The task is to find, among 14 crystals that contain aluminium, a crystal with a minimum direct gap of 2.534 eV within 0.200 eV. We calculate one candidate after another with HSE06, using VASP 6.6.1. The crystal structures come from an earlier relaxation with r2SCAN.

Each candidate comes with a known mean atomic mass, listed in the table below.

| candidate | mean atomic mass (u) |
|---|---|
| Al3Ga2Sb5 (Imm2) | 82.92 |
| AlB2N3 (Cc) | 15.10 |
| LuAlSi2O7 (C2/c) | 33.65 |
| AlAgSnTe4 (I-4) | 109.14 |
| AlIn4As5 (I-4m2) | 86.09 |
| SrAl2PbO6 (I-42m) | 44.48 |
| LaSc2AlO6 (P-3m1) | 35.18 |
| AlGaInN3 (I4mm) | 42.26 |
| Al2O3 (Cmc2_1) | 20.39 |
| AlB2As2P (P3m1) | 38.24 |
| ScAlO3 (P6_3/mmc) | 23.99 |
| AlGa2In2Sb5 (R3m) | 100.49 |
| AlGa4As5 (R3m) | 68.05 |
| LaAlO3 (R-3c) | 42.78 |

Earlier results show a trend for crystals that contain aluminium. When their mean atomic mass is higher, their minimum direct gap is mostly smaller, so I let this guide the choice.

We begin the search with LaSc2AlO6. Its minimum direct gap comes out as 4.689 eV. With the result above the target, we turn to a higher mean atomic mass. The candidate AlGa4As5 has a mean atomic mass of 68.05 u and gives 1.546 eV. With the result below the target, we turn to a lower mean atomic mass. The candidate SrAl2PbO6 has a mean atomic mass of 44.48 u and gives 1.072 eV. The result for SrAl2PbO6 moves away from the target, against the rule of thumb, so the mean atomic mass is not all that counts. We continue the search. With the result below the target, we turn to a lower mean atomic mass. The candidate AlB2As2P has a mean atomic mass of 38.24 u and gives 2.465 eV. That is close enough to 2.534 eV, and the search ends with this crystal.